The task is to find, among 16 crystals that contain nitrogen, one whose minimum direct gap is 0.40 eV, within 0.10 eV. Candidates are calculated one after another with mBJ in VASP 6.6.1. All structures used here come from a prior relaxation with r2SCAN.

The mean atomic mass of each candidate is already known and listed below:

| candidate | structure | mean atomic mass (u) |
|---|---|---|
| Y2AlIn3N6 | Cm | 52.77 |
| HfSi5N8 | R-3m | 30.78 |
| ScAlIn2N4 | Cm | 44.70 |
| Y6ScInN8 | P2/m | 50.33 |
| Ga3In2N5 | R3m | 50.88 |
| AlGa4BN6 | P3m1 | 33.39 |
| YSc4N5 | C2/m | 33.88 |
| InAlN2 | I-42d | 42.45 |
| Sc3AlIn3N7 | Cm | 43.17 |
| Ga2InBN4 | P3m1 | 40.14 |
| Zr7N4O8 | P-1 | 43.29 |
| Al2BN3 | P6_3mc | 17.80 |
| LaHfNO2 | I2_12_12_1 | 72.68 |
| GeN2 | Pa-3 | 33.55 |
| NbPbNO2 | P4/mmm | 69.22 |
| YScInN3 | Cm | 48.45 |

Earlier results for crystals that contain nitrogen show that those with a higher mean atomic mass mostly have a smaller minimum direct gap. We use this to guide the choice.

The first candidate is InAlN2, with a minimum direct gap of 2.40 eV. That result is too high, so a crystal with a higher mean atomic mass comes next: NbPbNO2, whose mean atomic mass is 69.22 u. It gives 0.39 eV. That matches the target within the tolerance. This crystal is the one we were looking for.